## Finding the biaxial strain in the (001) plane that gives HfTiSiC (Pmn2_1) its target mean nearest-neighbour distance

The question for HfTiSiC (Pmn2_1) is at which biaxial strain in the (001) plane its mean nearest-neighbour distance reaches 2.243 Å, within 0.003 Å. We answer it with SCAN calculations in VASP. Keep in mind that the calculations can only be done at -2.4, -1.2, 0, +1.2 and +2.4 %.

The first run, at +1.2 %, gives 2.272 Å.

So far the result is too high. We know that stretching a crystal usually moves its atoms apart, so that points to −1.2 % as the next setting. It gives 2.244 Å.

That is inside the tolerance, so the search stops here after two runs.